For MgPb2SeS2 (P-3m1), we want a band gap of 0.76 eV (within 0.03 eV) and ask which biaxial strain in the (0001) plane gives it. Calculations with r2SCAN+rVV10 in VASP 6.6.1 were used to find out. The calculations could be done at 0, +1, +2 and +3 % only.

The first run, at 0 %, gives 0.52 eV.

The value from the first run, at the extreme setting, was too low. With only one direction left to go, we moved on to +1 %. This run gave 0.67 eV.

A linear estimate based on the last two runs gives about +1.6 %. We ran +2 %, as close to that as possible, and obtained 0.81 eV.

The target of 0.76 eV lies between the results for +1 % and +2 %, which are neighbouring settings, but neither result is within the tolerance. The closest one is +2 % with 0.81 eV. A straight line between the two results would reach the target at about +1.6 %.